Finding a target density of states near the Fermi level among films that contain niobium

We calculate the density of states near the Fermi level of 10 films that contain niobium one by one with PBE in the unnamed plane-wave code until one lands within 0.020 states/eV per atom of 0.809 states/eV per atom. Earlier calculations supply the mean nearest-neighbour distance for every candidate. The table collects these values.

```
candidate	crystal structure	film	mean nearest-neighbour distance (Å)
Ta3Nb2N5(11-20)	–	7 Å, Nb at the surface	2.1541
HfNb2VC4(11-20)	R3m	7.9 Å	2.0993
Ti2Nb3C5(001)	–	11 Å, Ti at the surface	2.1488
NbPS(001)	Immm	18.0 Å	2.4688
TiNbAl2Ru4(10-10)	R-3m	6.3 Å	2.5215
Hf3NbC4(11-20)	R-3m	4.9 Å	2.2245
NbReSi(10-10)	P-62m	6.0 Å	2.5315
NbMo(010)	Cmmm	4.6 Å	2.6128
TaNbAsP(100)	Imm2	5.1 Å	2.4941
Ta3NbWC5(100)	–	9 Å, W at the surface	2.0938
```

Earlier results for films that contain niobium show that a larger mean nearest-neighbour distance mostly goes with a higher density of states near the Fermi level. This guides the choice of the next candidate.

Starting with NbPS(001), we obtain 0.426 states/eV per atom.

Too low. The next choice is NbMo(010), with a larger mean nearest-neighbour distance of 2.6128 Å, and it returns 1.187 states/eV per atom.

From the last two results, a linear estimate gives a mean nearest-neighbour distance of about 2.5413 Å. The closest candidate left is NbReSi(10-10) (2.5315 Å), which gives 1.015 states/eV per atom.

A linear estimate places the target at about 2.4341 Å in mean nearest-neighbour distance, so we run TaNbAsP(100), whose mean nearest-neighbour distance of 2.4941 Å is nearest. The result is 0.818 states/eV per atom.

This crystal meets the target of 0.809 states/eV per atom, so the search ends after four runs.